The aim is to find the biaxial strain in the (001) plane at which ZrO2 (P4_2/nmc) has a maximum zone-centre phonon frequency without LO shift of 595 cm⁻¹, within 2 cm⁻¹. The maximum zone-centre phonon frequency without LO shift is calculated with SevenNet-l3i5 in SevenNet. Runs are possible only at the following settings: 0, +1.2, +2.4 and +3.6 %.

Run 1 is made at 0 %. Result: 637 cm⁻¹. Because the starting setting lies at the edge of the range and its result is too high, the remaining settings all lie on one side. Of these, +1.2 % is run next and yields 614 cm⁻¹. Fitting a straight line to the last two results puts the target near +2.2 %. The run is made at +2.4 %, the nearest available setting, and gives 603 cm⁻¹. The last two runs define a straight line that meets the target at about +3.3 %. At +3.6 %, the nearest setting available, the result is 594 cm⁻¹. This meets the target of 595 cm⁻¹ within the tolerance, and the search is complete after four runs.